I want the density of Ba2TiSnO6 (Fm-3m) to come to 6.495 g/cm³, within 0.006 g/cm³, and I search for the strain along [001] under uniaxial stress that achieves this with MACE-MPA-0 calculations in MACE 0.3.16. I can only run the calculations at -2, -1, 0, +1 and +2 %, so the answer must be picked from these settings.

At 0 %, the first result is 6.479 g/cm³. With the value too low, I look at what we know: stretching a crystal usually lowers its density. This points me to -2 %, and that run gives 6.540 g/cm³.

Since -2 % and 0 % bracket the target, my next run is at -1 %, in between. It yields 6.510 g/cm³. Neither -1 % nor 0 % gives a result within the tolerance, although they are neighbours and 6.495 g/cm³ lies between their results. There is no setting in between to try. The closest is -1 %, at 6.510 g/cm³, and a straight line between the two results suggests about -0.5 %.